This entry finds the shear strain between [001] and [110] at which the band gap of PbS (rock salt) reaches 0.348 eV, within 0.010 eV. Calculations with PBE in VASP 6.6.1 supply each value. Runs are possible at 0, +1.2, +2.4 and +3.6 % only.

The search begins at 0 %, which yields 0.497 eV. The first result, from a setting at the end of the range, lies above the target. The remaining settings all lie on one side, and the search picks +1.2 % from them. This run returns 0.423 eV. A linear estimate from the last two runs puts the target near +2.4 %. The run at +2.4 %, the closest setting available, gives 0.349 eV. This lies within the tolerance, so the search stops here.